Finding the pressure at which AlInAsP (Pmm2) reaches a target band gap

The question here is the pressure at which the band gap of AlInAsP (Pmm2) comes to 2.080 eV, within 0.003 eV. It is answered by calculations with GLLB-SC in GPAW. Relaxation of the crystal structures had been done with PBEsol before the present calculations. Calculations can be done at 0, 1.5, 3 and 6 GPa and at no other setting.

The first run, at 1.5 GPa, gives 2.070 eV.
This is too low, and one run does not show which way to go, so a second run is made at 0 GPa. It gives 2.078 eV.
The result lies close enough to 2.080 eV, so the search stops after two runs.